The question is at which biaxial strain in the (100) plane the minimum direct gap of SnO2 (rutile) reaches 2.56 eV, within 0.02 eV. I approached it with HSE06 calculations in VASP 6.6.1. These values refer to structures relaxed beforehand with r2SCAN. No settings other than -1, 0, +1 and +2 % can be used for the runs.

At 0 %, the calculation gives 2.79 eV. Because the result is too high and the trend is not yet known, I ran a second calculation at +2 %. The result was 2.56 eV. The result is within the tolerance, which ends the search after two runs.